### Lattice parameter c of IrMoO4 (Cmmm) as a function of pressure

This search determines the pressure that brings the lattice parameter c of IrMoO4 (Cmmm) to 3.151 Å (tolerance 0.002 Å). Each run is a PBE calculation in the unnamed plane-wave code. Runs are available only at 0, 5, 10, 15 and 20 GPa.

The first run, at 0 GPa, gives 3.164 Å. The last result is too high. Given that pressure usually shortens the lattice parameters, the search continues with 5 GPa. The result there is 3.152 Å. The result matches the target of 3.151 Å within the tolerance, so the search stops after two runs.